The aim here is to find the share of Ga replaced by Al at which GaP (zinc blende) attains a Poisson's ratio of 0.2468, to within 0.0020. The answer comes from calculations with PBEsol, run in VASP 6.6.1. Calculations are available only at the following settings: 0, 25, 50, 75 and 100 %.

At 0 %, the starting point, the calculation returns 0.2406.

Since the first run already used an extreme setting and its result came out too low, there was no choice about the direction of the next step. That step was 25 %, with a result of 0.2506.

None of the available settings reproduces 0.2468 within the tolerance. The two adjacent settings 0 % and 25 % give results on either side of it. The closest is 25 %, at 0.2506, while a straight line drawn between the two results crosses the target at approximately 15 %.